Which biaxial strain in the (001) plane gives Ga4InAs5 (Imm2) a volume per atom of 24.6 Å³, within 0.1 Å³? Each run is a PBE calculation in VASP. The available settings are -1, 0, +1 and +2 %, and no runs can be made at other values.

Starting at +2 %, the result is 25.4 Å³. The last result is too high, and stretching a crystal usually gives it more volume. The next run therefore uses 0 % and gives 24.9 Å³. The last two points put the target near -1.2 % on a straight line. Run at -1 %, the nearest available, gives 24.6 Å³. This meets the target within the tolerance, and no further runs are needed.